There are 13 films that contain potassium to choose from, and the one wanted has an ionisation energy of 7.105 eV, to within 0.200 eV. Its ionisation energy is found by calculations with PBE in Quantum ESPRESSO, done for one candidate after another. The following table shows the mean nearest-neighbour distance of the candidates, which is known from earlier calculations.

\begin{tabular}{lrrr}
\hline
candidate & crystal structure & film & mean nearest-neighbour distance (Å) \\
\hline
K4I2O(100) & I4/mmm & 8.0 Å & 2.896 \\
CsK3Cl4(11-20) & R-3m & 4.6 Å & 3.035 \\
K5Ca2Bi3(100) & I4/mmm & 11.3 Å & 3.434 \\
CsKF2(110) & P4/mmm & 8.8 Å & 2.778 \\
K2PtBr6(111) & Fm-3m & 6.1 Å & 2.709 \\
KYF4(11-20) & R-3m & 8.1 Å & 2.263 \\
KCl(110) & CsCl type & 16.3 Å & 3.290 \\
K2PdC2(11-20) & P-3m1 & 10.4 Å & 2.046 \\
K2NaCl3(11-20) & P-3m1 & 4.3 Å & 2.834 \\
KAlBrF3(100) & – & 7 Å, Br at the surface & 1.999 \\
KAlF4(100) & – & 7 Å, F at the surface & 1.871 \\
CsKSnCl6(110) & F-43m & 11.2 Å & 2.700 \\
KScTeS(11-20) & R3m & 8.1 Å & 2.721 \\
\hline
\end{tabular}

Among films that contain potassium, the ionisation energy has mostly been found to decrease as the mean nearest-neighbour distance becomes larger in earlier results, so this helped decide which candidate to try next.

The search starts with K5Ca2Bi3(100), which gives 2.606 eV. The value is too low. The next choice is therefore KYF4(11-20), which has a smaller mean nearest-neighbour distance of 2.263 Å, and its result is 7.633 eV. This is too high, so the next candidate has a larger mean nearest-neighbour distance: K2PtBr6(111), with 2.709 Å. It gives 6.288 eV. This is too low, so the next candidate has a smaller mean nearest-neighbour distance: CsKSnCl6(110), with 2.700 Å. It gives 7.243 eV. Since this lies within the tolerance, this crystal is the one being searched for.